A crystal with a prescribed maximum zone-centre phonon frequency without LO shift from among crystals of two elements

The question here is which of 13 crystals of two elements has a maximum zone-centre phonon frequency without LO shift of 149.74 cm⁻¹, to within 20.00 cm⁻¹. I calculated the maximum zone-centre phonon frequency without LO shift of the candidates one after another with PBE+D3(BJ), using VASP 6.6.1.

From earlier calculations, I compiled the volume per atom of all candidates, as listed below.

```
candidate,volume per atom (Å³)
AlAu2 (I4/mmm),16.158
KH (rock salt),21.806
BaCl2 (fluorite),32.781
Ga2Se3 (R-3m),21.166
BaCl2 (Pnma),29.422
PtPb2 (I4/mmm),24.135
GaSe (R3m),24.417
CdO (P4/nmm),13.912
IrS2 (CdI2 type),16.769
CdCl2 (P-4m2),28.410
CsCl (CsCl type),35.323
HfO2 (CdI2 type),13.928
BiI3 (R-3),42.166
```

Earlier results for crystals of two elements show that those with a larger volume per atom mostly have a lower maximum zone-centre phonon frequency without LO shift. I used this trend to guide the choice of candidates.

1. I began with GaSe and found a maximum zone-centre phonon frequency without LO shift of 302.97 cm⁻¹.
2. That is too high. Moving to a larger volume per atom, I calculated BaCl2 (fluorite), whose volume per atom is 32.781 Å³, and found 163.65 cm⁻¹.

This matches the target of 149.74 cm⁻¹ within the tolerance, so the search ended here after two runs.